Screening crystals that contain oxygen for a target volume per atom

Among 10 crystals that contain oxygen, the search looks for one whose volume per atom comes to 14.484 Å³, give or take 0.400 Å³, calculating candidates one by one with MACE-MPA-0 in MACE. The table below lists the mean atomic mass of each candidate, which is already known.

```
candidate  structure  mean atomic mass (u)
SiP2O7        P2_1/c                  20.2
Y2Pb2O7        Fd-3m                  64.0
MgZn4O5         Imm2                  36.6
NaNb2AgO6         R3                  41.3
Li2TiO3         Immm                  18.3
HfRuPb2O6       I4/m                  79.0
TaAsO           C2/m                  90.6
Mn2BiSbO6         R3                  53.7
HfSiSnO6      P222_1                  46.8
KLi2AuO2          P1                  47.0
```

Among crystals that contain oxygen, the mean atomic mass and the volume per atom tend to rise together in earlier results, so a higher mean atomic mass points to a larger volume per atom. This helps decide where to look.

The calculation begins with Mn2BiSbO6 and returns 12.935 Å³. The value lies below the target. A higher mean atomic mass is needed, and Y2Pb2O7, with 64.0 u, gives 14.425 Å³. The result sits close enough to the target to settle the matter, and the search ends with this crystal after two runs.